## Maximum zone-centre phonon frequency without LO shift across a set of crystals with the hcp structure

The aim is to find, among 9 crystals with the hcp structure, one with a maximum zone-centre phonon frequency without LO shift of 255.80 cm⁻¹ within 6.00 cm⁻¹. Candidates are calculated one after the other with PBE+rVV10L in VASP. Earlier calculations give the mean nearest-neighbour distance for every candidate, as shown in the following table.

| candidate | mean nearest-neighbour distance (Å) |
|---|---|
| Re | 2.750 |
| Mg | 3.168 |
| Al | 2.826 |
| Sn | 3.363 |
| Ru | 2.645 |
| Pb | 3.506 |
| Os | 2.689 |
| Ge | 2.981 |
| Pt | 2.753 |

The choice is guided by earlier results for crystals with the hcp structure, in which a larger mean nearest-neighbour distance mostly coincides with a lower maximum zone-centre phonon frequency without LO shift.

The first candidate is Sn, with a maximum zone-centre phonon frequency without LO shift of 104.01 cm⁻¹. This lies below the target. With its smaller mean nearest-neighbour distance of 2.753 Å, Pt is calculated next and gives 176.10 cm⁻¹. Being below the target, this calls for a smaller mean nearest-neighbour distance. Ru, at 2.645 Å, gives 258.49 cm⁻¹. With a result inside the tolerance, this is the crystal sought, found after three runs.